The goal here is to find, among 10 crystals that contain vanadium, one with a density of 4.97 g/cm³, within 0.20 g/cm³. Candidates were calculated one after another with MACE-MPA-0 in MACE.

For each candidate the mean atomic mass is already known. It is listed here.

```
candidate  structure  mean atomic mass (u)
Ta2VMn          P2/m                   117
VAgS3            R3c                    51
TaNbVC3         I4mm                    60
Li2VBiO6          R3                    37
Ta3V3AsP5         Cm                    77
Ta2NbV2C5       Immm                    62
TiVSi3Ge          C2                    43
VWAs2          P-3m1                    96
Na3V6N11        P4bm                    26
TiNb2VO8        Pmmm                    34
```

For crystals that contain vanadium, previous calculations suggest a simple rule: where the mean atomic mass is higher, the density is mostly higher. The next candidate is picked accordingly.

1. First in line is Na3V6N11. Its density is 3.12 g/cm³.
2. The value falls short, which points to a crystal with a higher mean atomic mass. Next is TiVSi3Ge (43 u), giving 5.14 g/cm³.

This crystal meets the target of 4.97 g/cm³ and is the one we wanted. The search took two runs.